At what biaxial strain in the (0001) plane does GaAl3N4 (P3m1) get a minimum direct gap of 4.921 eV, within 0.030 eV? Calculations with PBE0@PBE in GPAW 26.7.0 answer that. Structures came from an earlier relaxation with PBEsol. Keep in mind that calculations could only be done for -1.5, 0, +1.5 and +3 %.

I began at 0 % and got 5.375 eV.
That is too high, and one run doesn't show which way to go, so the second run is at -1.5 %. It gives 5.437 eV.
Moving that way didn't help, so the run goes to +1.5 % instead. It gives 5.207 eV.
Still short of the target after a step the right way, so the run goes on to +3 %. It gives 4.900 eV.
That matches 4.921 eV within tolerance, so the search is done.
Between the runs, an interpolation puts exactly 4.921 eV at roughly +2.90 %.